Which of 13 crystals that contain arsenic has a minimum direct gap of 0.693 eV, to within 0.050 eV? To answer this, candidates are calculated one after another with r2SCAN+D3(BJ) in GPAW 26.7.0. All structures were first relaxed using PBE, and the present calculations were performed on these relaxed structures.

For all candidates, the mean atomic mass is available in advance, as shown below.

| candidate | mean atomic mass (u) |
|---|---|
| Al2AsP (P3m1) | 40.0 |
| K2CuAs (Cmcm) | 54.2 |
| Al3AsP2 (Pmn2_1) | 36.3 |
| AlGaInAs3 (P3m1) | 72.7 |
| AlGaInAs3 (Cm) | 72.7 |
| AlInAsP (Pmm2) | 61.9 |
| Al2Ga4As3P3 (P3m1) | 54.2 |
| AlGa5As6 (C222) | 68.8 |
| Ga4In4As3P5 (Cm) | 69.9 |
| Al2Ga3As3P2 (Imm2) | 55.0 |
| Al4Ga4As3P5 (Cm) | 47.9 |
| CdGeAsN (P3m1) | 68.5 |
| Al3InAs4 (P-4m2) | 61.9 |

Among crystals that contain arsenic, a higher mean atomic mass has in earlier results mostly gone with a smaller minimum direct gap, and the selection is guided accordingly.

K2CuAs is calculated first. Its minimum direct gap is 1.493 eV. As the result exceeds the target, the next candidate should have a higher mean atomic mass. AlGa5As6, at 68.8 u, is chosen and yields 0.861 eV. Since the result is too high, the search moves to a higher mean atomic mass. The candidate AlGaInAs3 (P3m1), whose mean atomic mass is 72.7 u, gives 0.451 eV. A linear estimate from the two latest results gives a mean atomic mass of approximately 70.4 u. Of the candidates not yet calculated, Ga4In4As3P5 lies nearest at 69.9 u, and it yields 0.678 eV. This crystal therefore meets the target of 0.693 eV, and the search concludes after four runs.